Which of 15 crystals of two elements gives a mean nearest-neighbour distance of 2.559 Å? We accept results within 0.040 Å. Calculations use SevenNet-0+D3(BJ) in SevenNet, one candidate at a time.

The table below gives the known mean atomic mass of each candidate.

| candidate | mean atomic mass (u) |
|---|---|
| CdTe (P3_121) | 120.0 |
| CaF2 (fluorite) | 26.0 |
| SnO2 (Pbcn) | 50.2 |
| ZrO2 (rutile) | 41.1 |
| Bi2Te3 (R-3m) | 160.2 |
| SnS2 (P6_3mc) | 60.9 |
| HfSe2 (P2_1/c) | 112.1 |
| Bi2Te3 (R3m) | 160.2 |
| CdS (zinc blende) | 72.2 |
| InSe (R3m) | 96.9 |
| Sb2Te3 (C2/m) | 125.3 |
| ZnTe (P6_422) | 96.5 |
| HfTe5 (Cmcm) | 136.1 |
| ZrF4 (Ccce) | 33.4 |
| WO3 (Cmcm) | 58.0 |

Earlier results for crystals of two elements show a trend. Those with a higher mean atomic mass mostly have a larger mean nearest-neighbour distance. We use this to guide the choice.

1. First up is HfTe5, with a mean nearest-neighbour distance of 2.912 Å.
2. Since the value is too high, we look for a lower mean atomic mass. ZnTe has 96.5 u. It gives 2.674 Å.
3. A linear estimate from the last two points suggests a mean atomic mass near 77.4 u. The closest remaining crystal is CdS, at 72.2 u. The result is 2.541 Å.

This is the crystal the search was after. It took three runs to find it.